For Al4GaAs3P2 (Imm2), what share of As replaced by Sb gives a band gap of 2.453 eV within 0.050 eV? Calculations with B3LYP, done in VASP 6.6.1, will tell us. Keep in mind that a different method, HSE06, was used to relax the crystal structures before these calculations were done. Runs were not possible at arbitrary settings. We could use 0, 16.7, 66.7, 83.3 and 100 % and no others.

At 66.7 %, the starting point, the calculation yields 1.935 eV. We are below the target. To learn which way to go, we need a second run, and at 83.3 % it gives 1.898 eV. The last step went the wrong way, so we try 16.7 %, on the other side. It gives 2.432 eV. This meets the target within the tolerance, and the search stops here. All together, three runs were made.